Search among crystals that contain aluminium for a specified shear modulus

Among 14 crystals that contain aluminium, one is sought whose shear modulus equals 66 GPa to within 6 GPa. Calculations with r2SCAN in VASP 6.6.1 are made for a single candidate at a time.

The candidates and their formation energy, as obtained in earlier calculations, are tabulated below.

| candidate | formation energy (eV/atom) |
|---|---|
| AlPt (R-3m) | -0.8395 |
| AlCdCuHgSe4 (I-4) | -0.6280 |
| Al3SbAs2 (I-4m2) | -0.4733 |
| TaAlFe2 (Heusler) | -0.3012 |
| AlGa3Sb4 (Cm) | -0.2244 |
| Mg2AlCuSe4 (I-42m) | -1.1006 |
| Ba2AlOsO6 (Fm-3m) | -2.5642 |
| AlAu (R-3m) | -0.2887 |
| AlN (rock salt) | -1.5269 |
| Sc2AlInN4 (P2/m) | -1.3409 |
| AlAs (rock salt) | -0.2659 |
| Al6AsN5 (P31m) | -1.3343 |
| GaAlAs2 (P3m1) | -0.5331 |
| YAlO3 (cubic perovskite) | -3.5845 |

Previous results show a tendency, within crystals that contain aluminium, for a higher formation energy to go with a lower shear modulus. This informs the order in which candidates are examined. The search starts with GaAlAs2, which gives 45 GPa. With the value below the target, a candidate with a lower formation energy is needed, and AlPt (-0.8395 eV/atom) gives 63 GPa. That matches the target of 66 GPa to within tolerance, so this crystal is the one sought, found after two runs.